The task is to find, among 10 films that contain sulfur, one with an electron affinity of 4.5 eV within 0.1 eV. Candidates are calculated one by one with PBEsol+D3(BJ) in GPAW. Structural relaxation preceded these calculations and used PBEsol.

From earlier calculations, the candidates have the following values of band gap:

```
candidate	crystal structure	film	band gap (eV)
ZnS(11-20)	wurtzite	5.7 Å	2.8
Sn3TeSe3S2(110)	–	8 Å, Te at the surface	0.4
ZnCdSeS(11-20)	R3m	8.1 Å	1.7
GaCuSO(11-20)	P3m1	3.5 Å	1.5
Be3Te2S(110)	–	12 Å, S at the surface	2.2
KLiZnS2(100)	I-4m2	3.9 Å	2.6
ZnCd2SeS2(100)	Imm2	6.1 Å	1.8
AlAgS2(110)	I-42d	6.0 Å	1.8
MgS(110)	rock salt	20.1 Å	1.8
MgCdTeS(11-20)	P3m1	8.6 Å	1.9
```

Among films that contain sulfur, a larger band gap has mostly gone with a smaller electron affinity in earlier results, and the search uses this as a guide. Starting with Be3Te2S(110), the result is 2.8 eV. Since the value lies below the target, Sn3TeSe3S2(110) is chosen next for its smaller band gap of 0.4 eV. It yields 5.0 eV. The result is too high. A crystal with a larger band gap follows, GaCuSO(11-20) at 1.5 eV, and gives 3.7 eV. The search ends without a match. From the results so far and the rule that guided the search, the wanted crystal should have a band gap between 0.4 eV and 1.5 eV, yet no untried candidate falls in that range. The closest result was 5.0 eV, for Sn3TeSe3S2(110).